**Tuning the isotopically pure lattice thermal conductivity at 300 K of BaF2 (fluorite) by varying the strain along [001] under uniaxial stress**

For BaF2 (fluorite), an isotopically pure lattice thermal conductivity at 300 K of 6.44 W/(m K) is wanted, with a tolerance of 0.09 W/(m K). The strain along [001] under uniaxial stress is changed from run to run, and the isotopically pure lattice thermal conductivity at 300 K is calculated each time with PET-OMat-S+D3(BJ) in UPET 0.3.1. The choice of settings is limited, since a run can be set up only at -2.4, -1.2, 0, +1.2 and +2.4 %.

The search is started at 0 %, where 6.94 W/(m K) is obtained. The result is too high, but with only one run it is not known which way the setting should be changed. A second run is therefore made at +2.4 %, and 5.88 W/(m K) is obtained. If a straight line is drawn through the last two results, the target is reached at about +1.1 %. The run is made at the nearest available setting, +1.2 %, and gives 6.39 W/(m K). The target is therefore met within the tolerance, and the search ends here after three runs.